**Screening crystals that contain aluminium for a target net spin moment per atom**

Which of 12 crystals that contain aluminium has a net spin moment per atom of 0.369 μB within 0.060 μB? Candidates calculated in turn with r2SCAN using VASP 6.6.1. Structures relaxed beforehand with PBEsol. Density of states near the Fermi level for each candidate, from earlier calculations:

| candidate | structure | DOS within 0.2 eV of the Fermi level (states/eV per atom) |
|---|---|---|
| MnAlCd2 | Heusler | 0.41 |
| Al2Co3Rh3 | P-6m2 | 0.65 |
| SmMn2AlAs | I4mm | 1.41 |
| CrAlCo2 | Heusler | 0.60 |
| Al3CoNiIr | P3m1 | 0.27 |
| Mn3Al4 | Immm | 0.40 |
| Al2CoCu | R3m | 0.38 |
| AlCoCu2 | P4mm | 0.49 |
| Al2Co | P-3m1 | 0.44 |
| Al2Fe5 | R-3m | 0.63 |
| AlFe2Co | P4/mmm | 0.81 |
| AlCoCu | P3m1 | 0.40 |

Among crystals that contain aluminium, those with a higher density of states near the Fermi level have mostly had a larger net spin moment per atom in earlier results, so the search uses density of states near the Fermi level as a guide.

First candidate: Mn3Al4. Net spin moment per atom: 1.244 μB.

Too high, so the search moves to a lower density of states near the Fermi level. Al3CoNiIr, with 0.27 states/eV per atom, gives 0.230 μB.

A line through the last two points gives density of states near the Fermi level near 0.29 states/eV per atom. Al2CoCu, at 0.38 states/eV per atom, is nearest. Result 0.381 μB.

Accepted as the crystal looked for. Total: three runs.